We asked at which strain along [001] under uniaxial stress the band gap of ZrHfO4 (P-4m2) reaches 4.404 eV, to within 0.010 eV, and answered this with r2SCAN calculations in Quantum ESPRESSO 7.5. Before these calculations, the structures were relaxed with a different method, PBEsol. The setting can take only the values -3, -2, -1 and 0 %, and no other values were available for the calculations.

The search begins at 0 %, with a result of 4.686 eV. Because the first run was made at an extreme setting and its value came out too high, the search can move in one direction only. With −2 %, the result is 4.534 eV. Fitting a straight line to the last two points gives an estimate of about −3.7 %. The next run is at the nearest available setting, −3 %, and gives 4.399 eV. With this, the target of 4.404 eV is met within the tolerance, and the search is finished after three runs.

The following table gives the complete list of runs, kept in the order in which they were done.

| strain (%) | band gap (eV) |
|---|---|
| 0 | 4.686 |
| −2 | 4.534 |
| −3 | 4.399 |